The aim was to identify the biaxial strain in the (0001) plane at which Ge5C (P-62m) has a volume per atom of 20.04 Å³, within 0.04 Å³. To this end, GFN1-xTB calculations were carried out with tblite. No runs are possible at settings other than -1, 0, +1 and +2 %.

A value of 19.73 Å³ resulted from the initial run at 0 %.

The value obtained so far was too low. Since stretching a crystal usually gives it more volume, the search moved to +1 %, which gave 20.03 Å³.

The condition is fulfilled at +1 %, where 20.03 Å³ was found. In total, two runs were required.